# CdS (zinc blende): finding the shear strain between [110] and [001] that gives a chosen band gap

I looked for the shear strain between [110] and [001] at which the band gap of CdS (zinc blende) hits 0.76 eV (tolerance 0.01 eV), using LDA in PySCF. All structures had been relaxed with r2SCAN before these runs. Runs are only available at 0, +1.5, +3 and +4.5 %.

First run at 0 %, result 0.79 eV. The value from the first run, at the edge of the available settings, is too high. That leaves one direction only, and +1.5 % gives 0.76 eV. Close enough to 0.76 eV, so that ends the search after two runs.